Screening mercury-doped crystals for a target change in volume per atom

Using the unnamed code with r2SCAN, the change in volume per atom is calculated for one of 13 mercury-doped crystals after another, until one comes within 0.100 % of 2.466 %.

The distance to the site's neighbours of each candidate comes from earlier calculations and is collected in the following table.

```
candidate	crystal structure	defect	mean distance to neighbours (Å)
Mg2AgPd	Cmmm	Hg-doped, +1.2% biaxial strain in the (110) plane, cell of 32 atoms	3.08
Ga4CdO7	C2/c	Hg-doped, cell of 24 atoms	2.19
ZnMoO4	P2/c	Hg-doped, cell of 24 atoms	2.29
Sr2InPd2	C2/c	Hg-doped, cell of 30 atoms	2.85
GaCdSbS	R3m	Hg-doped, cell of 28 atoms	2.70
AlFe3	Fm-3m	Hg-doped, cell of 32 atoms	2.59
GaAlSb2	I-42d	Hg-doped, cell of 40 atoms	2.77
AlIn3P4	P-43m	Hg-doped, cell of 32 atoms	2.55
BP	wurtzite	Hg-doped, cell of 72 atoms	2.32
ScTlS2	P6_3/mmc	Hg-doped, cell of 32 atoms	3.19
ScAl2In3N6	P31m	Hg-doped, cell of 36 atoms	2.25
GaF3	R-3c	Hg-doped, cell of 32 atoms	2.15
Ga5As4P	Cm	Hg-doped, cell of 30 atoms	2.59
```

For mercury-doped crystals, earlier results point to a simple pattern: the distance to the site's neighbours and the change in volume per atom tend to move in opposite directions. A larger distance to the site's neighbours mostly means a smaller change in volume per atom, and the choice follows from that.

1. A first calculation for Hg-doped GaCdSbS yields a change in volume per atom of 1.159 %.
2. To bring the value up, a crystal with a smaller distance to the site's neighbours is needed. Hg-doped BP, with a distance to the site's neighbours of 2.32 Å, gives 2.455 %.

With 2.455 %, Hg-doped BP meets the target of 2.466 %, after two runs.